At which biaxial strain in the (001) plane does the band gap of MgZr2O5 (Cmcm) come to 4.201 eV, within 0.010 eV? Calculations with PBEsol, carried out in VASP 6.6.1, are used to answer this. Runs are possible at -1.5, -0.75, 0, +0.75 and +1.5 %, and at no intermediate or other setting.

The search begins at -1.5 %, where the result is 4.388 eV.

The first run, at the extreme setting, gave a value that was too high, which leaves only one direction open. The run at 0 % comes next and yields 4.314 eV.

A straight line through the last two runs reaches the target at about +2.29 %. The nearest available setting is +1.5 %, which gives 4.194 eV.

This result is acceptable within the tolerance, which ends the search.

The table below summarises every run described so far, arranged in the order of execution.

| strain (%) | band gap (eV) |
|---|---|
| -1.5 | 4.388 |
| 0 | 4.314 |
| 1.5 | 4.194 |